Question: which of 11 crystals of three elements has a formation energy of −0.81 eV/atom, within 0.10 eV/atom? Formation energy was calculated one candidate at a time with PBEsol in the unnamed plane-wave code.

The mean nearest-neighbour distance of each candidate is known from earlier calculations:

```
candidate,structure,mean nearest-neighbour distance (Å)
NaInS2,Pna2_1,2.526
InCuAg2,I4/mmm,2.834
GaInSb2,P-4m2,2.706
Sr2AlO4,I4/mmm,2.075
NaLiSe2,P-6m2,2.654
SrHfO3,Pnma,2.162
ZrAl6W,P4/mmm,2.723
Ge4SeS3,R-3m,2.688
Co3Ni3Pd4,Cm,2.479
Zn2NiPt,Pmmm,2.550
CrWN2,R3,2.059
```

Among crystals of three elements, a larger mean nearest-neighbour distance has mostly gone with a higher formation energy in earlier results, so the search uses that. The calculated formation energy of Zn2NiPt, the first candidate, is −0.41 eV/atom. Since the value is too high, a smaller mean nearest-neighbour distance is needed. NaInS2, with 2.526 Å, gives −0.87 eV/atom. That is close enough to −0.81 eV/atom to be within the tolerance, so this crystal is the one sought.